**Search for a given longitudinal speed of sound among crystals of space group Cmmm**

For 11 crystals of space group Cmmm, the longitudinal speed of sound is calculated successively with SevenNet-0 in SevenNet until one is found with a value of 6.071 km/s, within 0.100 km/s.

The table below lists the mean nearest-neighbour distance of every candidate, taken from earlier calculations.

| candidate | mean nearest-neighbour distance (Å) |
|---|---|
| KLiTa2O6 | 2.139 |
| Na2YTe2F | 2.758 |
| Hf3NbO8 | 2.193 |
| NaLiTa2O6 | 2.086 |
| ScNbO4 | 2.026 |
| CoNiRu2Si4 | 2.485 |
| Mg3ZnSe4 | 2.727 |
| GePbO4 | 1.973 |
| Ni2PtRu3 | 2.587 |
| Fe2Ni9Pt | 2.463 |
| CdSn2Pb3Te6 | 3.142 |

Prior results for crystals of space group Cmmm suggest that the longitudinal speed of sound is mostly lower where the mean nearest-neighbour distance is larger, and the search makes use of this relation. Starting with Na2YTe2F, the calculated longitudinal speed of sound amounts to 3.659 km/s. Since the value falls short of the target, the search turns to a crystal with a smaller mean nearest-neighbour distance, namely NaLiTa2O6 (2.086 Å). The result is 6.302 km/s. A linear estimate based on the last two calculations gives a mean nearest-neighbour distance of approximately 2.145 Å. The search continues with KLiTa2O6, whose mean nearest-neighbour distance of 2.139 Å is the nearest available, and obtains 6.348 km/s. The result for KLiTa2O6 moved away from the target, contrary to the rule of thumb, which shows that the mean nearest-neighbour distance does not determine the outcome alone. The search continues nonetheless. Since the value exceeds the target, the search turns to a crystal with a larger mean nearest-neighbour distance, namely Hf3NbO8 (2.193 Å). The result is 6.105 km/s. The value lies within the tolerance of the target, and the crystal sought has been identified after four runs.